Out of 11 crystals that contain chromium, which one has a maximum atomic spin moment of 2.0 μB, to within 0.1 μB? I calculated the candidates one by one with PBE in SIESTA 5.4.2.

From earlier calculations, the volume per atom of each candidate is already known:

```
candidate,volume per atom (Å³)
TaCrN2 (P4/mmm),10.1
MgCrF4 (Cmmm),12.3
Zr2HfCrN4 (P4mm),11.5
Cr2NiO4 (Imma),10.3
CrRuN2 (P3m1),11.1
CrF3 (R-3c),11.6
BaCrS2 (P4/nmm),24.4
TiCrCN (Cm),9.4
CrFeNi2 (P4mm),11.1
Ti2CrNiO6 (R3),10.2
KCrS2 (R-3m),20.6
```

Earlier results for crystals that contain chromium suggest that a larger volume per atom usually goes with a larger maximum atomic spin moment, and we use that to guide the choice. The first candidate is TaCrN2, with a maximum atomic spin moment of 2.7 μB. Too high, so the next choice is TiCrCN, whose volume per atom is smaller at 9.4 Å³. The result is 1.9 μB. This crystal matches the target within tolerance, which ends the search.